## Finding the strain along [001] under uniaxial stress that gives ZnS (zinc blende) a chosen transverse strain

The aim is to find the strain along [001] under uniaxial stress that gives ZnS (zinc blende) a transverse strain of 0.34 %, to within 0.06 %. Runs with Stillinger-Weber in LAMMPS 22 Jul 2025 settle the question. Runs are available only at the following settings: -1.6, -0.8, +0.8 and +1.6 %.

The first calculation is done at +1.6 % and comes out at −0.59 %.

The value so far is too low. Since a crystal that is stretched in one direction usually shrinks across it, the next setting to try is −0.8 %, and it gives 0.32 %. The result lies within the tolerance, and the search is finished.